Among 16 crystals of space group I-42d, the aim is to find one with a maximum zone-centre phonon frequency without LO shift of 371.60 cm⁻¹, within 10.00 cm⁻¹. The maximum zone-centre phonon frequency without LO shift is calculated with r2SCAN in the unnamed code, one candidate at a time.

The starting point is the mean nearest-neighbour distance of each candidate, taken from earlier calculations. The table lists them.

```
candidate  mean nearest-neighbour distance (Å)
ZnSnAs2                                  2.505
ZnGeAs2                                  2.445
MgCdO2                                   2.028
CuInS2                                   2.356
NaGaS2                                   2.404
LiYS2                                    2.528
AlCuS2                                   2.274
AlAgS2                                   2.336
ZnGeSb2                                  2.637
ScAgSe2                                  2.595
ZnBeS2                                   2.172
CaLa2S4                                  2.885
AlAuS2                                   2.327
AlGaBi2                                  2.752
Si2PbN4                                  1.799
Cd2TeSe                                  2.709
```

For crystals of space group I-42d, the maximum zone-centre phonon frequency without LO shift has mostly decreased as the mean nearest-neighbour distance increased in earlier results. The choice of the next candidate follows this pattern. The first candidate is ScAgSe2. Its maximum zone-centre phonon frequency without LO shift comes out as 281.32 cm⁻¹. The target lies above this value. The next crystal should have a smaller mean nearest-neighbour distance, and ZnGeAs2, at 2.445 Å, is chosen. Its result is 271.61 cm⁻¹. With ZnGeAs2, the value moved away from the target instead of toward it. The mean nearest-neighbour distance does not account for everything. The search is continued. Since the result is too low, a candidate with a smaller mean nearest-neighbour distance is chosen. AlCuS2 has a mean nearest-neighbour distance of 2.274 Å and gives 442.12 cm⁻¹. Fitting a straight line through the last two results points to a mean nearest-neighbour distance of about 2.345 Å. AlAgS2 is the closest candidate left, at 2.336 Å, and gives 440.80 cm⁻¹. Since the result is too high, a candidate with a larger mean nearest-neighbour distance is chosen. NaGaS2 has a mean nearest-neighbour distance of 2.404 Å and gives 374.78 cm⁻¹. This crystal is therefore the one sought, and the search ends.